A target minimum optical phonon frequency sought within crystals of space group Pm that contain phosphorus

The aim is to identify, among 8 crystals of space group Pm that contain phosphorus, one whose minimum optical phonon frequency equals 94 cm⁻¹ within 2 cm⁻¹. Each candidate is calculated separately in VASP using PBEsol. The following table lists the volume per atom of the candidates, taken from previous calculations.

\begin{tabular}{lr}
\hline
candidate & volume per atom (Å³) \\
\hline
Al4PN3 & 12.489 \\
AlSb3As3P & 23.004 \\
Al2Ga2Sb3P & 26.625 \\
Ga4Sb2AsP & 24.692 \\
AlGa2In3P6 & 22.654 \\
SbP3 & 20.219 \\
Al2Ga2SbP3 & 22.176 \\
GaIn3SbP3 & 26.163 \\
\hline
\end{tabular}

For crystals of space group Pm that contain phosphorus, previous results show a tendency for the minimum optical phonon frequency to be lower where the volume per atom is larger. This is used to guide the search.

1. For the first candidate, AlSb3As3P, the calculation yields 48 cm⁻¹.
2. With the value too low, Al2Ga2SbP3 is chosen next for its smaller volume per atom of 22.176 Å³. The calculation returns 64 cm⁻¹.
3. This lies below the target. With its smaller volume per atom of 20.219 Å³, SbP3 is calculated next and gives 95 cm⁻¹.

This crystal therefore meets the target of 94 cm⁻¹ within the tolerance and is the one sought.